LDA calculations in GPAW 26.7.0 are used to find the biaxial strain in its plane at which the band gap of GaIn3Se3S (single layer) equals 1.31 eV to within 0.02 eV. All calculations start from structures previously relaxed with PBEsol. Runs are available at -1.5, -0.75, 0, +0.75 and +1.5 % and at no other settings.

A first calculation at 0 % returns 1.59 eV. The value lies above the target. One point does not show the direction of change, so we try +1.5 % next and get 1.31 eV. With this result inside the tolerance, we stop after two runs.